The question is which biaxial strain in the (0001) plane gives SiGe (P-6m2) a mean nearest-neighbour distance of 2.395 Å, within 0.002 Å. It is answered by calculations with r2SCAN, carried out in GPAW 26.7.0. Calculations are available only at the following settings: -1.6, -0.8, 0, +0.8 and +1.6 %.

The first setting tried is 0 %, and the value there is 2.386 Å.

Because stretching a crystal usually moves its atoms apart, a value that is too low points the search towards +0.8 %, where the result is 2.394 Å.

That is close enough to 2.395 Å, and no further runs are made. In total two runs were needed.